**Selecting from crystals of space group Cm that contain selenium by maximum zone-centre phonon frequency without LO shift**

The maximum zone-centre phonon frequency without LO shift is to be 205.0 cm⁻¹, within 7.0 cm⁻¹, for one of 9 crystals of space group Cm that contain selenium. Candidates are calculated singly with PBEsol, using the unnamed code. Earlier calculations give the volume per atom of each candidate, listed below.

| candidate | volume per atom (Å³) |
|---|---|
| ZnGaCuSe3 | 21.795 |
| Zn2SnTe2Se | 29.187 |
| CdCu2SiSeS3 | 19.406 |
| ScZnCuSe3 | 23.179 |
| Zn2CdTe2Se | 27.811 |
| Mg2Cd3Te3Se2 | 30.918 |
| ZnAlCuSe3 | 21.671 |
| ZnAu2SnSe3S | 24.416 |
| ZnInCuSe3 | 23.496 |

Among crystals of space group Cm that contain selenium, a larger volume per atom has mostly gone with a lower maximum zone-centre phonon frequency without LO shift in earlier results, and we use this to choose.

Starting with ZnAu2SnSe3S, the calculated maximum zone-centre phonon frequency without LO shift is 301.1 cm⁻¹. The result is too high, so a crystal with a larger volume per atom comes next: Zn2SnTe2Se, with a volume per atom of 29.187 Å³. It gives 208.3 cm⁻¹. That is close enough to the target, so this crystal is the answer.